I was looking for one among 11 crystals that contain aluminium with a volume per atom of 11.551 Å³, to within 0.200 Å³. Each candidate was calculated in turn in UPET 0.3.1 using PET-OMat-S.

Each candidate's mean atomic mass was known in advance and is given here.

| candidate | structure | mean atomic mass (u) |
|---|---|---|
| Hf4Al6CuAu | C2/m | 94.7 |
| Al2Ga3InP6 | P-4m2 | 47.0 |
| Al5In3N8 | P3m1 | 37.0 |
| MnAl5Co2PtIr | Pm | 69.5 |
| Al2NiCu5 | R-3m | 53.8 |
| ScAlBN3 | P-3m1 | 20.8 |
| Al3CoRu2 | Pmmm | 57.0 |
| ZrAlC2 | R-3m | 35.6 |
| TaNbAl10 | P312 | 45.3 |
| Ta2AlAg | Pmmm | 124.2 |
| AlBPN | P3m1 | 20.7 |

Earlier results for crystals that contain aluminium showed that those with a higher mean atomic mass mostly had a larger volume per atom, so I used that to guide the choice.

I started with Al2NiCu5, which gave 12.202 Å³. Too high, so I moved to a lower mean atomic mass and tried Al2Ga3InP6, whose mean atomic mass is 47.0 u. The result was 21.739 Å³. The step to Al2Ga3InP6 led away from the target, against expectation, so the mean atomic mass did not tell the whole story. The search continued. Since the value was too high, I went for AlBPN, with a lower mean atomic mass of 20.7 u. It came out at 11.649 Å³. With this crystal inside the tolerance, the search was complete after three runs.